### Screening crystals of four elements for a target density

Among 14 crystals of four elements, which one has a density equal to 8.26 g/cm³, to within 0.02 g/cm³? We answer this by calculating the density of candidates in turn, using MEAM in LAMMPS 22 Jul 2025. The known mean atomic masses of the candidates are these.

| candidate | mean atomic mass (u) |
|---|---|
| MnFeCoNi2 (Pm) | 57.4 |
| MnFe2Co2Ni7 (P2/m) | 57.9 |
| MnFe2Co8Ni (Cmm2) | 58.1 |
| MnFe2CoNi8 (Pmm2) | 57.9 |
| Mn5Fe4Co6Ni (Fmmm) | 56.9 |
| MnFe2Co2Ni7 (Pmmm) | 57.9 |
| Mn4Fe8CoNi3 (I4mm) | 56.3 |
| MnFeCo3Ni3 (R-3m) | 58.0 |
| Mn2Fe2CoNi (P4mm) | 56.5 |
| MnFe2Co4Ni5 (Pmm2) | 58.0 |
| MnFe3CoNi3 (Amm2) | 57.2 |
| MnFeCo3Ni3 (P4mm) | 58.0 |
| MnFeCoNi (P2/m) | 57.1 |
| MnFe2Co2Ni7 (P-4m2) | 57.9 |

We are guided by earlier results for crystals of four elements: within this group, a higher mean atomic mass mostly goes with a higher density. Take MnFe2Co2Ni7 (P2/m) first. Its calculated density is 8.55 g/cm³. Since the value is too high, we choose MnFeCoNi, with a lower mean atomic mass of 57.1 u, and obtain 8.25 g/cm³. With this result we have found the crystal sought, and the search ends.